## Target density of HfO2 (P4_2/nmc): search over the share of Hf replaced by Ti

The share of Hf replaced by Ti is varied until the density of HfO2 (P4_2/nmc) lies within 0.30 g/cm³ of 7.70 g/cm³. The density is obtained with PBEsol in VASP 6.6.1. Only the settings 0, 25, 50, 75 and 100 % are available for calculation.

The search starts at 75 %, which gives 6.22 g/cm³. This value is too low. One run does not show which way to move, so a second run is made at 50 %. It gives 7.71 g/cm³.

The deviation from 7.70 g/cm³ is within the tolerance. In total, the search took two runs. Exactly 7.70 g/cm³ corresponds to about 50.2 % when interpolated between the runs.